The task is to pick, from 11 films that contain oxygen, a crystal with an ionisation energy of 6.32 eV within 0.09 eV. We calculate the ionisation energy with PBE+U in SIESTA, one candidate at a time. These calculations start from structures previously relaxed with PBE.

For each candidate the band gap is already known from earlier calculations. These values are collected below.

| candidate | crystal structure | film | band gap (eV) |
|---|---|---|---|
| SrTiO3(100) | I4/mcm | 8.3 Å | 2.748 |
| HfTiO4(100) | C2/m | 6.1 Å | 2.144 |
| Mg2Ti3O8(100) | C2/m | 4.9 Å | 3.241 |
| Li2VO3(010) | Cc | 8.5 Å | 1.175 |
| NaCuO2(100) | C2/m | 8.6 Å | 0.665 |
| TiGe2O6(001) | C2 | 17.6 Å | 3.873 |
| MgCoO2(100) | Pmn2_1 | 6.6 Å | 1.463 |
| MgTiO3(100) | C2/m | 12.7 Å | 3.630 |
| TiZnO3(010) | Pna2_1 | 5.1 Å | 3.142 |
| V2Mn2O7(110) | C2/m | 15.3 Å | 1.301 |
| Sr2HfTiO6(100) | I4/m | 8.5 Å | 3.146 |

Since earlier results for films that contain oxygen show that a larger band gap mostly goes with a higher ionisation energy, this trend serves as a guide in the search.

1. We begin with MgCoO2(100), which gives 4.44 eV.
2. The result is too low. Following the rule of thumb, we pick MgTiO3(100), which has a larger band gap of 3.630 eV, and obtain 7.32 eV.
3. From a linear estimate based on the last two candidates, a band gap of about 2.878 eV should meet the target. The nearest remaining crystal is SrTiO3(100), with 2.748 eV, and its result is 5.79 eV.
4. A straight line through the last two results puts the target at a band gap of about 3.054 eV. Of the remaining candidates, TiZnO3(010) comes nearest with 3.142 eV, and it gives 6.37 eV.

The result agrees with 6.32 eV within the tolerance, so this is the crystal that was sought.